The maximum zone-centre phonon frequency without LO shift should be 621 cm⁻¹, within 30 cm⁻¹. Candidates: 13 crystals of space group Fm-3m, calculated in turn with PBEsol in the unnamed plane-wave code. Earlier calculations give the volume per atom of each candidate:

| candidate | volume per atom (Å³) |
|---|---|
| Cs2HfI6 | 42.50 |
| InCu7 | 12.52 |
| Ba2LaTaO6 | 16.16 |
| CaZrF6 | 19.26 |
| K2NbRuO6 | 12.01 |
| Sr2TaAlO6 | 11.72 |
| Na2PdI6 | 35.42 |
| Ca2TaAlO6 | 11.24 |
| Ba2ZrPbO6 | 15.06 |
| Mg2TaAlO6 | 10.85 |
| Cs2LiSbI6 | 40.94 |
| Ba2TiPbO6 | 13.95 |
| Ba2LiRuO6 | 12.71 |

Among crystals of space group Fm-3m, a larger volume per atom has mostly gone with a lower maximum zone-centre phonon frequency without LO shift in earlier results. The search uses this to pick candidates.

1. The search starts at Cs2LiSbI6, which gives a maximum zone-centre phonon frequency without LO shift of 200 cm⁻¹.
2. Too low, so a crystal with a smaller volume per atom is next: CaZrF6 (volume per atom 19.26 Å³). It gives 622 cm⁻¹.

This crystal is the one that was looked for, and the search ends.